# Screening crystals of space group P-6m2 that contain nitrogen for a target shear modulus

Among 9 crystals of space group P-6m2 that contain nitrogen, the workflow seeks one with a shear modulus within 6.00 GPa of 240.28 GPa, calculating the shear modulus with r2SCAN in the unnamed plane-wave code for one candidate at a time.

Each candidate's formation energy, as obtained in earlier calculations, is given here.

```
candidate	formation energy (eV/atom)
HfMo3N4	-0.600
TaNb3N4	-1.297
Y5GaN6	-1.522
NbMo3N4	-0.694
HfNb2VN4	-1.357
HfTi2NbN4	-1.678
Sc5GaN6	-1.759
TaMo3N4	-0.696
ZrTaN2	-1.559
```

In earlier results on crystals of space group P-6m2 that contain nitrogen, formation energies and shear moduli mostly rise together, a higher formation energy going with a higher shear modulus. The search relies on this.

The first candidate is ZrTaN2, with a shear modulus of 174.46 GPa. This is too low, so the next candidate has a higher formation energy: TaNb3N4, with −1.297 eV/atom. It gives 218.25 GPa. Since the value is too low, the next candidate is TaMo3N4, whose formation energy is higher (−0.696 eV/atom). Result: 236.51 GPa. This crystal is the one sought, and the search ends.